# Finding the strain along [0001] under uniaxial stress that gives Al2AsP (R3m) the wanted volume per atom

At which strain along [0001] under uniaxial stress does the volume per atom of Al2AsP (R3m) reach 21.52 Å³, within 0.04 Å³? Calculations with r2SCAN+D4 in VASP are used to find out. The accessible settings are limited to -1.5, 0, +1.5 and +3 %.

Run one is made at −1.5 % and gives 21.24 Å³. So far the result is too low. It is known that stretching a crystal usually gives it more volume. The search therefore moves to 0 %, which gives 21.43 Å³. The direction was right and the step too short. At +1.5 %, further on, the value is 21.63 Å³. The results for 0 % and +1.5 %, two neighbouring settings, enclose the target of 21.52 Å³, yet neither is within the tolerance. No setting is found. The best available is 0 %, with 21.43 Å³. Linear interpolation between the two suggests about +0.7 %.